Searching crystals that contain niobium for a wanted value of band gap

We searched among 10 crystals that contain niobium for one with a band gap of 5.25 eV, within 0.20 eV, calculating the band gap of one candidate at a time with G0W0@PBEsol in VASP. The structures used here had first been relaxed with a different method, r2SCAN.

We already had the mean atomic mass for all candidates, as shown in the table.

```
candidate  structure  mean atomic mass (u)
LaNbSe4       I4_1/a                    91
NaNbO3           R3m                    33
NbMoN2         P-6m2                    54
Ta3NbO10          Cm                    57
K2TaNbO6      P4/mmm                    45
LiNbO3           R3c                    30
LaNbO4        I4_1/a                    49
LaNbS4        I4_1/a                    60
LiNbO3          Amm2                    30
NbC          WC type                    52
```

For crystals that contain niobium, earlier results indicated that a higher mean atomic mass mostly went with a smaller band gap. We used this to choose among the candidates. The search started with NbC. Its band gap was 0.00 eV. The last value fell short of the target, so LiNbO3 (R3c), with its lower mean atomic mass of 30 u, was calculated next, giving 5.18 eV. This crystal fell within the tolerance, so the search was complete after two runs.